Using GPAW with PBEsol, we looked for the pressure at which Si2Ge (Imm2) attains a volume per atom of 20.88 Å³, accepting results within 0.02 Å³. Runs are available at 0, 0.5, 1 and 2 GPa and at no other settings.

At 0 GPa, the starting point, the result is 20.99 Å³. The value so far is too high. Since pressure lowers the volume per atom, the next run moved to 1 GPa, which gave 20.75 Å³.

A straight line through the last two runs reaches the target at about 0.46 GPa. The nearest available setting is 0.5 GPa, which gives 20.87 Å³. The result falls within the tolerance, so this setting is the one we keep.